Here the aim is to find, among 12 crystals that contain carbon, one with a bulk modulus of 168.8 GPa, within 5.0 GPa. The calculations use PET-MAD-S 1.6 in UPET 0.3.1 and cover one candidate at a time.

Earlier calculations give the formation energy for every candidate. They are listed below.

```
candidate          formation energy (eV/atom)
Si8GeSnC10 (Pm)                        -0.096
Ti4InSnC2 (P-6m2)                      -0.833
HfRuC (P-62m)                          -0.412
Ti6CN5 (P2/m)                          -1.857
ZrHf3CN3 (Pmm2)                        -1.769
Ta2Mo2CN (P2/m)                        -0.549
Si2GeC (P-4m2)                          0.215
Ta4CN2 (I4/mmm)                        -0.919
Zr2HfCN2 (Cmcm)                        -1.712
ZrHf4CN4 (R3m)                         -1.798
Si10SnC (Cm)                            0.209
Ru2Mo2As3C (P3m1)                       0.114
```

For crystals that contain carbon, a higher formation energy mostly goes with a lower bulk modulus. The search uses this as a guide.

First, Zr2HfCN2 is calculated. The result is 205.5 GPa. Since this is too high, Ta4CN2 is chosen next. Its formation energy, -0.919 eV/atom, is higher. It gives 245.0 GPa. Against the rule of thumb, Ta4CN2 moved the result away from the target. So the formation energy is only a rough guide. The search goes on. Since the value is too high, Si10SnC follows, its formation energy being higher at 0.209 eV/atom. It yields 91.2 GPa. A straight line through the last two results puts the target at a formation energy of about -0.360 eV/atom. Of the candidates left, HfRuC comes nearest, at -0.412 eV/atom. It gives 245.0 GPa. On a straight line through the last two points, the target lies at a formation energy of about -0.104 eV/atom. Si8GeSnC10, with -0.096 eV/atom, is nearest among those left. Its result is 198.3 GPa. By a linear estimate, the target needs a formation energy of about 0.104 eV/atom. Among the remaining crystals, Ru2Mo2As3C is closest (0.114 eV/atom). It gives 166.6 GPa. This is the crystal that was looked for. The search ends here.